## Finding the strain along [010] under uniaxial stress for a target transverse strain in Zr6CN5 (C2/m)

At which strain along [010] under uniaxial stress does the transverse strain of Zr6CN5 (C2/m) come to −0.468 %? The answer is found by calculations with r2SCAN in VASP. A deviation of up to 0.050 % is accepted. The available settings are limited to -2, -1, +1 and +2 %.

The first run is at −2 %. It gives 0.495 %. The value so far is too high. Since a crystal that is stretched in one direction usually shrinks across it, the next setting is taken from the side this points to. That setting is −1 %. It gives 0.246 %.

Fitting a straight line to the last two runs gives an estimate of +1.9 %. The run is made at +2 %, the nearest available setting. The result is −0.479 %. This meets the tolerance. The workflow ends the search.